At which pressure does the density of ReMo3S8 (P-6m2) reach 6.010 g/cm³, within 0.008 g/cm³? Calculations with PBE+D3(BJ) in GPAW answer this. Only the settings 0, 0.5, 1 and 1.5 GPa are available for a run, and the search stays within them.

The first run, at 0 GPa, gives 5.907 g/cm³. So far the value is too low. We know that pressure raises the density. This points to 1 GPa as the next setting, and it yields 6.015 g/cm³. With this value inside the tolerance, no further run is needed. The runs suggest, by interpolation, that exactly 6.010 g/cm³ lies at about 0.954 GPa.